This search looks for a crystal with a band gap of 3.1 eV, within 0.3 eV, among 12 crystals of space group R-3. The band gap is calculated with rSCAN in VASP, one candidate at a time. Structure relaxation was done in a separate step with PBEsol.

The following table lists the mean atomic mass of the candidates, which is already known.

| candidate | mean atomic mass (u) |
|---|---|
| TiRuBi2O6 | 66.3 |
| NaBiO3 | 56.0 |
| Al2O3 | 20.4 |
| SnPb6S7 | 113.3 |
| ZnSnO3 | 46.4 |
| La2AlGaO6 | 47.1 |
| BaBiO3 | 78.9 |
| Sn | 118.7 |
| CdSnO3 | 55.8 |
| MgSiO3 | 20.1 |
| AlRuBi2O6 | 64.2 |
| SnPb6Te7 | 161.1 |

Earlier results cover crystals of space group R-3. They show that a higher mean atomic mass mostly comes with a smaller band gap. The workflow uses this to pick candidates.

The search begins with MgSiO3, which gives a band gap of 6.9 eV.

Since the value is too high, the next crystal needs a higher mean atomic mass. TiRuBi2O6 has a mean atomic mass of 66.3 u. Its calculated value is 0.5 eV.

A straight line through the last two results puts the target at a mean atomic mass of about 47.5 u. Among the remaining candidates, La2AlGaO6 comes nearest, at 47.1 u. It gives 4.9 eV.

From the two latest results, a linear estimate puts the target at a mean atomic mass of 55.0 u. The next candidate is CdSnO3, whose mean atomic mass is 55.8 u. The calculation gives 1.8 eV.

Search outcome: no match. The wanted crystal should have a mean atomic mass between 47.1 u and 55.8 u, according to the results and the rule that guided the search. The remaining candidates all lie outside this range. Of the crystals computed, CdSnO3 came closest, with 1.8 eV.